**The biaxial strain in the (111) plane at which HgSe (zinc blende) reaches the wanted in-plane stress**

The question was at which biaxial strain in the (111) plane the in-plane stress of HgSe (zinc blende) reaches -1.12 GPa, to within 0.20 GPa. I've tried to answer it with PBEsol+D3(BJ)-ATM calculations in the unnamed code. I should mention that I'm limited to -2.4, -1.2, +1.2 and +2.4 %, and runs at any other setting aren't possible.

A first calculation at +1.2 % came out at 1.01 GPa.

Because more stretching needs more tensile stress, a value that is too high tells you which side of the range to search. I therefore went to -2.4 % and got -1.96 GPa.

A straight line through the last two runs reaches the target at about -1.4 %. The nearest available setting is -1.2 %, which gave -1.00 GPa.

That falls within the tolerance, so no further runs were needed.